To find which of 10 crystals of two elements has a volume per atom of 14.305 Å³, within 0.700 Å³, we run PBE calculations in the unnamed plane-wave code on one candidate at a time.

Each candidate's mean atomic mass is already available:

| candidate | structure | mean atomic mass (u) |
|---|---|---|
| TmCd | CsCl type | 140.67 |
| MnSi2 | I4/mcm | 37.04 |
| CrSn2 | Fddd | 96.47 |
| Si5Pb3 | R3m | 95.25 |
| VC | rock salt | 31.48 |
| ZnGa4 | Ccce | 68.85 |
| GeSn3 | P3m1 | 107.19 |
| HfO2 | rutile | 70.16 |
| Ni2Cu3 | R-3m | 61.60 |
| AuSn4 | Ccce | 134.36 |

We can use a trend from earlier results: in crystals of two elements, a higher mean atomic mass usually comes with a larger volume per atom.

The first candidate is Si5Pb3, with a volume per atom of 28.012 Å³.

The result is above the target, so we move to a lower mean atomic mass. The crystal VC, at 31.48 u, gives 8.966 Å³.

A straight line through the last two results puts the target at a mean atomic mass of about 49.36 u. Of the crystals left, Ni2Cu3 (61.60 u) comes nearest, and it gives 11.426 Å³.

The result is below the target, so we move to a higher mean atomic mass. The crystal HfO2, at 70.16 u, gives 12.854 Å³.

After four runs, we stop. The results and the search rule point to a mean atomic mass between 70.16 u and 95.25 u for the wanted crystal. No candidate left untried has a value there. The nearest we found was 12.854 Å³, for HfO2.